A search among crystals of space group P6/mmm for a chosen volume per atom

The question was which of 15 crystals of space group P6/mmm has a volume per atom of 8.89 Å³, within 0.60 Å³. The volume per atom had to be calculated with LDA in the unnamed plane-wave code for one candidate at a time.

For all candidates the mean atomic mass was already available, as follows:

| candidate | mean atomic mass (u) |
|---|---|
| Zr | 91.2 |
| Be | 9.0 |
| Ag | 107.9 |
| TaN | 97.5 |
| NbB2 | 38.2 |
| Nb | 92.9 |
| CrB2 | 24.5 |
| Mn | 54.9 |
| Pd | 106.4 |
| NaHg2 | 141.4 |
| Li2Pt | 69.7 |
| W | 183.8 |
| Os | 190.2 |
| Li2Pd | 40.1 |
| Se | 79.0 |

For crystals of space group P6/mmm, earlier results indicate that the volume per atom is mostly larger where the mean atomic mass is higher. The choice of candidates followed this.

The search began with Nb, which gave 17.46 Å³. To bring the value down, the next crystal needed a lower mean atomic mass. I took Be, with 9.0 u, and the result was 7.68 Å³. A linear estimate from the last two results gives a mean atomic mass of about 19.4 u. The closest remaining candidate is CrB2, with 24.5 u, which gave 7.17 Å³. Against the rule of thumb, CrB2 took the value away from the target, which shows that the mean atomic mass is not all that counts. The search continued from there. As the value was too low, I moved to Li2Pd, whose mean atomic mass of 40.1 u is higher. It gave 12.89 Å³. A straight line through the last two results puts the target at a mean atomic mass of about 29.2 u. Of the candidates left, NbB2 comes nearest, at 38.2 u, and it gave 8.94 Å³. That result identifies the crystal I was looking for, and no further candidates were examined.